### Searching crystals of space group Cm for a wanted formation energy

Among 12 crystals of space group Cm, the aim is one with a formation energy of −0.735 eV/atom, within 0.100 eV/atom. Candidates are calculated one after another with vdW-DF-C09 in SIESTA.

For each candidate, the volume per atom is known from previous calculations:

| candidate | volume per atom (Å³) |
|---|---|
| Al3In3P2N4 | 15.812 |
| Mg4Zn2Te3S3 | 26.360 |
| Mg2SeS | 24.823 |
| AlGaO3 | 10.098 |
| Ga5InN6 | 12.264 |
| Ga2In3N5 | 14.065 |
| Sb4Te5Se | 31.370 |
| TiWN | 11.973 |
| TiSn2TeSeS4 | 24.208 |
| LaTi2SbO6 | 12.164 |
| AlGa3As2P2 | 22.007 |
| LaScTi2O6 | 11.915 |

For crystals of space group Cm, earlier results show a higher formation energy mostly in those with a larger volume per atom. The search follows this.

The search begins with Al3In3P2N4, whose formation energy is −0.550 eV/atom. That is too high, so the next candidate has a smaller volume per atom: Ga2In3N5, at 14.065 Å³. It gives −0.383 eV/atom. Against the rule of thumb, Ga2In3N5 moved the value away from the target. The volume per atom evidently does not decide alone. I continued from there. Since the value is too high, the next choice is LaScTi2O6, whose volume per atom is smaller at 11.915 Å³. The result is −3.386 eV/atom. A linear estimate through the last two results puts the volume per atom at about 13.813 Å³. The nearest remaining crystal, Ga5InN6 at 12.264 Å³, gives −0.683 eV/atom. That meets the target of −0.735 eV/atom, and the search stops after four runs.